This search covers 12 films that contain nickel and looks for a maximum atomic spin moment of 0.88 μB within 0.10 μB, using PBE as implemented in SIESTA 5.4.2 for one candidate after another.

Earlier calculations give the density of states near the Fermi level for each candidate, as listed below.

| candidate | crystal structure | film | DOS within 0.2 eV of the Fermi level (states/eV per atom) |
|---|---|---|---|
| CoNiPt2(110) | Pmmm | 4.4 Å | 1.558 |
| NiCu(11-20) | R-3m | 6.3 Å | 1.154 |
| MnNi2Si(110) | Heusler | 6.0 Å | 0.542 |
| FeNiPt(100) | Imm2 | 5.4 Å | 1.096 |
| AlNi6Pt(111) | – | 8 Å, Al at the surface | 1.451 |
| MnGaNi2(100) | I4/mmm | 3.8 Å | 0.601 |
| Hf2CoNiSi2(110) | – | 8 Å, Ni at the surface | 0.794 |
| Ni2MoSi3(111) | – | 13 Å, Mo at the surface | 0.471 |
| MnNi2Sn(110) | Heusler | 4.3 Å | 0.770 |
| Ta5Fe4Ni6(110) | – | 11 Å, Fe at the surface | 0.878 |
| MnAl2Ni(110) | P4/mmm | 5.9 Å | 0.774 |
| NiPd(10-10) | R-3m | 5.4 Å | 1.734 |

For films that contain nickel, earlier results show a maximum atomic spin moment that is mostly smaller where the density of states near the Fermi level is higher. We let this guide which candidate to try. We start with MnGaNi2(100), which gives 4.07 μB. To bring the value down we choose a higher density of states near the Fermi level: CoNiPt2(110) has 1.558 states/eV per atom and gives 2.07 μB. That is too high, so next we take a crystal with a higher density of states near the Fermi level: NiPd(10-10), whose density of states near the Fermi level is 1.734 states/eV per atom. It gives 0.92 μB. That is close enough to 0.88 μB, and this crystal is the one we were after.